Search among crystals that contain tungsten for a crystal with a given transverse speed of sound

Calculations with PET-OMat-S in UPET 0.3.1 were run on one candidate at a time to find which of 12 crystals that contain tungsten had a transverse speed of sound of 2.100 km/s, within 0.090 km/s. The candidates and their known mean atomic mass were as follows.

```
candidate    structure  mean atomic mass (u)
IrRuW2O8          Cmm2                  65.7
NbVW2Si4Ge4       Pmmm                  76.2
TaW          CsCl type                 182.4
AgW4            I4/mmm                 168.6
TiVW2N2         C222_1                  82.4
CrW3Mo2N6           R3                  73.3
W2MoSi4Ge2        Fmm2                  80.1
Ir3Ru3W2         P-6m2                 155.9
VWC2              Pmm2                  64.7
Nb2WCN2           Amm2                  68.3
TiWO5             Pmm2                  44.5
TaNbW2          P4/mmm                 160.4
```

The choice was guided by earlier results for crystals that contain tungsten: in most of them, a higher mean atomic mass came with a lower transverse speed of sound.

The first candidate was TiWO5, with a transverse speed of sound of 3.539 km/s. To bring the value down toward the target, Ir3Ru3W2 was taken next for its higher mean atomic mass of 155.9 u. The result was 3.164 km/s. The result was above the target, so the next candidate had a higher mean atomic mass. This was TaW (182.4 u), which gave 1.928 km/s. The last two results, joined by a straight line, suggested a mean atomic mass of about 178.7 u. The next run was therefore for AgW4, at 168.6 u, and gave 2.104 km/s. This crystal was within the tolerance of the target, and the search ended after four runs.